Matching a wanted mean nearest-neighbour distance within a set of crystals that contain indium

The task is to find a crystal with a mean nearest-neighbour distance of 2.60 Å, within 0.03 Å. There are 16 crystals that contain indium to choose from. We calculate them one by one with PET-OMAD-S+D3(BJ) in UPET.

We start from the mean atomic mass, which is known for all candidates:

```
candidate           mean atomic mass (u)
Al3InSb4 (Pmm2)                    85.35
In4Sb3As (P-43m)                  112.44
ScInO3 (R3c)                       41.55
In3As2N (Imm2)                     84.72
Ga2InSbAs2 (Imm2)                  87.64
InAlSb2 (P-4m2)                    96.33
Lu2GaInSe6 (P-6m2)                100.83
In2S3 (R-3c)                       65.16
GaIn2Sb3 (Imm2)                   110.77
InCd2AuSe4 (I-42m)                106.56
AlGa7In4As6P6 (P1)                 67.07
AlGaIn3As5 (Cm)                    81.58
AlGaIn2O6 (R3)                     42.23
Ga2InAs2P (Imm2)                   72.51
AlInSbP (Pmm2)                     73.63
InCuO2 (P6_3/mmc)                  52.59
```

For crystals that contain indium, earlier results link mean atomic mass and mean nearest-neighbour distance. Where the mean atomic mass is higher, the mean nearest-neighbour distance is mostly larger too. This helps us pick candidates.

The search begins with Ga2InAs2P, which gives 2.42 Å.

Too low. We need a higher mean atomic mass, so we take Ga2InSbAs2 (87.64 u). It gives 2.51 Å.

The straight line through the last two results reaches the target at a mean atomic mass of about 102.77 u, and Lu2GaInSe6 (100.83 u) is closest among those left. It gives 2.60 Å.

With this crystal the search is complete.